The question is which of 10 crystals that contain niobium has a maximum zone-centre phonon frequency without LO shift of 697 cm⁻¹, within 20 cm⁻¹. I calculated the maximum zone-centre phonon frequency without LO shift for one candidate at a time, with PET-OMAD-S in UPET 0.3.1. The volume per atom of every candidate is already known from earlier calculations. I have listed them below.

| candidate | volume per atom (Å³) |
|---|---|
| TiNbIr6 (P-6m2) | 14.35 |
| Zr3Hf2NbN6 (P3m1) | 11.37 |
| TiTa2NbN4 (I-4m2) | 10.24 |
| TaNbRu2 (P4/mmm) | 15.56 |
| NbPt (CsCl type) | 16.55 |
| NbMo (CsCl type) | 16.29 |
| Ta5Nb3C8 (R3m) | 10.98 |
| NbAl5 (P6_322) | 15.92 |
| HfNbSi4 (F222) | 15.06 |
| Nb2BiPS4 (P-3m1) | 19.48 |

For crystals that contain niobium, earlier results link the two properties in opposite directions. Those with a larger volume per atom mostly have a lower maximum zone-centre phonon frequency without LO shift. I picked candidates on that basis.

I started with HfNbSi4, which gives 385 cm⁻¹.

That is too low. So the next candidate has a smaller volume per atom: Ta5Nb3C8, at 10.98 Å³. It gives 691 cm⁻¹.

That settles it, after two runs in total.